# Tuning the mean nearest-neighbour distance of ZrHf5N6 (C2/m) by share of N replaced by C

For ZrHf5N6 (C2/m), the aim is a mean nearest-neighbour distance of 2.256 Å within 0.003 Å, reached by varying the share of N replaced by C. The runs use PBE in VASP. Calculations are available only at the settings 0, 33.3, 50, 83.3 and 100 %.

The search begins at 83.3 %, where the result is 2.303 Å.

As the value exceeds the target and the direction of change is not yet known, a further run at 33.3 % is made. It yields 2.267 Å.

The direction was correct but the change too small. A run further on, at 0 %, yields 2.257 Å.

With the result inside the tolerance, the search is complete after three runs.